We determine the biaxial strain in the (001) plane at which LiZrCuS3 (Cmcm) has a volume per atom of 18.453 Å³. The tolerance is 0.030 Å³. Calculations use PET-MAD-S 1.6+D3(BJ) as implemented in UPET 0.3.1. Calculations are available only at 0, +0.75, +1.5 and +2.25 %.

We begin with 0 %, which gives 17.772 Å³. The result to date is too low. The next step follows from the fact that stretching a crystal usually gives it more volume. Setting +0.75 % gives 17.997 Å³.

A linear estimate from the last two runs points to about +2.27 %. We run the closest available setting, +2.25 %. This yields 18.457 Å³. This is within the tolerance, so no further run is needed.